Our question: at what share of Ge replaced by Si does the lattice parameter c of HfMn3Fe3Ge6 (P2) reach 4.981 Å, within 0.007 Å? We answer it with PBEsol calculations in the unnamed code. Our choice is limited to 0, 16.7, 66.7, 83.3 and 100 %. Any other setting is outside what we can compute.

The first run is at 100 %. It gives 4.853 Å. The first run sat at the edge of the available settings. Its result was too low, so every remaining candidate lies on one side. We try 66.7 % and get 4.897 Å.

Fit a straight line to the last two points. The target falls at roughly 3 %. So we run at 0 %, the nearest setting. We get 4.985 Å. That is within the tolerance, so the search ends.